The search covers 9 crystals that contain aluminium and looks for an effective hole mass of 0.26 mₑ within 0.01 mₑ. Each candidate is calculated in turn with PBEsol in the unnamed code. The band gap of every candidate is known from earlier calculations and is listed below.

```
candidate    structure  band gap (eV)
AlGa2InAs4       P-4m2          0.379
AlGa5N6           P3m1          2.115
Al3GaIn2P6       P-4m2          1.470
AlGaHgSe4          I-4          1.310
Al2SbAs            R3m          0.593
Sc2AlBiO6        P-6m2          1.842
Al3BAsP3          Pmm2          0.648
Al2GaAg3Se6         C2          0.350
AlInAsP             Pm          1.032
```

The choice is guided by earlier results for crystals that contain aluminium: a larger band gap there mostly comes with a larger effective hole mass.

Run 1: AlGa5N6, giving 0.53 mₑ. Too high. A candidate with a smaller band gap is next, Al3GaIn2P6 (1.470 eV), which gives 0.26 mₑ. This is the crystal being looked for. The search ends after two runs.